My aim was a crystal with an effective electron mass of 0.240 mₑ, within 0.010 mₑ, chosen from 12 crystals that contain indium. I calculated each candidate's effective electron mass in turn with PBEsol in VASP.

I started from earlier calculations, which provide the minimum direct gap of every candidate, as listed below.

| candidate | minimum direct gap (eV) |
|---|---|
| GaInAsP (I2_12_12_1) | 0.385 |
| Al5In2Sb7 (I-4m2) | 0.830 |
| YSc2In3N6 (C2) | 1.661 |
| Y2GaInO6 (P-3m1) | 1.260 |
| Rb2ScInSe4 (I-42m) | 2.237 |
| KInTe2 (I4/mcm) | 1.137 |
| Sc2AlInN4 (Imma) | 0.938 |
| Al2GaInP4 (P-42m) | 1.534 |
| Al2Ga2InAs5 (Imm2) | 0.645 |
| Al6InSb5As2 (Imm2) | 0.690 |
| ScGa2InN4 (Pm) | 1.306 |
| YAlIn2N4 (Cmmm) | 0.477 |

Earlier results offer a useful hint for crystals that contain indium. Those with a larger minimum direct gap mostly also have a larger effective electron mass, so I chose with that in mind. The first candidate is GaInAsP, and its effective electron mass comes out as 0.033 mₑ. The value is too low, so the next candidate has a larger minimum direct gap: Y2GaInO6, at 1.260 eV, giving 0.235 mₑ. With this, the search is over: this crystal is the one I was after.